# Search over strain along [001] under uniaxial stress for a chosen transverse strain in Se5S (P1)

The question is which strain along [001] under uniaxial stress gives Se5S (P1) a transverse strain of -0.40 %, within 0.05 %. It is answered by calculations with r2SCAN+D3(BJ), carried out in GPAW 26.7.0. Calculations are available only at the following settings: -2, -1, +1 and +2 %.

Starting at -1 %, the result is 0.38 %. The next run uses +1 % and gives -0.30 %. This choice follows from the value so far being too high, since a crystal that is stretched in one direction usually shrinks across it.

Continuing in the same direction, the next run is made at +2 %, and gives -0.53 %. The target of -0.40 % is bracketed by the neighbouring settings +1 % and +2 %, but neither result lies within the tolerance. The closest is +1 %, which gives -0.30 %. A linear interpolation between the two results suggests that the target would be reached at around +1.4 %. No setting is therefore selected.